## Finding the biaxial strain in the (001) plane that gives Si2N2O (Cmc2_1) a wanted band gap

I ask at which biaxial strain in the (001) plane the band gap of Si2N2O (Cmc2_1) reaches 6.22 eV, within 0.03 eV, and answer it with r2SCAN calculations in VASP. Before these calculations I relaxed the crystal structures with a different method, LDA. The available settings are limited to -3, -2, -1 and 0 %. No other settings can be run.

A first calculation at 0 % yields 5.69 eV. I began at an extreme setting, and the value came out too low. That leaves the settings on a single side, and of these I take -1 % next. The result is 5.87 eV. From the last two runs, a straight line points to about -2.9 %. At -3 %, the nearest available setting, the result is 6.20 eV. The result falls inside the tolerance, and I stop the search at this point.